Which of 10 crystals of three elements has an effective hole mass of 0.203 mₑ, within 0.020 mₑ? To find out, I calculated the effective hole mass with WC in SIESTA for one candidate after another.

For reference, this table shows the band gap of each candidate from earlier calculations.

```
candidate,band gap (eV)
Al3GaS6 (R3),1.798
Y2GaN3 (I4/mmm),0.596
Al4Sb3P (P-43m),0.863
Al3GaOs2 (C2),0.450
Ga2HgS4 (I-4),1.713
CsPbF3 (cubic perovskite),2.757
BaCu2O2 (I4_1/amd),1.438
CuAg3I4 (P-43m),1.293
Cd5SeS4 (Cm),0.968
Zn3CdO4 (Amm2),0.395
```

For crystals of three elements, the earlier data suggest a pattern: the band gap and the effective hole mass mostly rise together. So when I needed a larger effective hole mass, I looked at candidates with a larger band gap.

1. First I calculated Cd5SeS4 and got 0.269 mₑ.
2. To bring the value down, I turned to a crystal with a smaller band gap. That was Al4Sb3P, at 0.863 eV, which gave 0.192 mₑ.

That matches the target of 0.203 mₑ within the tolerance, which makes this crystal the one sought. The search took two runs.